### Strain along [0001] under uniaxial stress needed for Si2GeC (P3m1) to reach a target volume per atom

At which strain along [0001] under uniaxial stress does the volume per atom of Si2GeC (P3m1) come to 15.05 Å³, within 0.01 Å³? r2SCAN calculations in the unnamed code were used to find out. Runs were possible only at -2.25, -1.5, -0.75 and 0 %.

The first run, at 0 %, gave 15.22 Å³.

Because stretching a crystal usually gives it more volume, and because the value so far was too high, the search continued with -1.5 %. This run gave 15.11 Å³.

The last two runs, joined by a straight line, indicated about -2.32 %. At -2.25 %, the closest available, the result was 15.05 Å³.

The tolerance was met, and the search ended here.